The target is a band gap of 3.978 eV, within 0.090 eV, among 12 crystals that contain cadmium. Calculations with TPSS in VASP 6.6.1 were done for one candidate at a time. The geometries come from an earlier relaxation with PBEsol. Below is a table of the candidates with their mean atomic mass, which is already known.

| candidate | structure | mean atomic mass (u) |
|---|---|---|
| MnCdTe2 | Pmmm | 105.64 |
| Mg5Cd3S8 | Cmm2 | 44.70 |
| In2CdO4 | spinel | 58.01 |
| Zn3CdS4 | P-43m | 54.60 |
| La2TiCdO6 | Fm-3m | 53.41 |
| MgCdC2O6 | R-3 | 25.67 |
| GaCd2AgS4 | Pmn2_1 | 66.33 |
| KYCdN2 | P-4m2 | 53.69 |
| ZnCd3Te4 | P-4m2 | 114.13 |
| InCd2AgS4 | Pmn2_1 | 71.97 |
| Zn3CdTe4 | P-43m | 102.37 |
| Zn2CdSe3 | I-4m2 | 80.01 |

For crystals that contain cadmium, earlier results suggest that a higher mean atomic mass usually goes with a smaller band gap. This trend helped to decide which candidate to try next.

1. For the first candidate, In2CdO4, the band gap is 1.132 eV.
2. The result falls short of the target, so MgCdC2O6 was chosen for its lower mean atomic mass (25.67 u). It gives 3.998 eV.

This is close enough to 3.978 eV to meet the tolerance, so this crystal is the one that was wanted.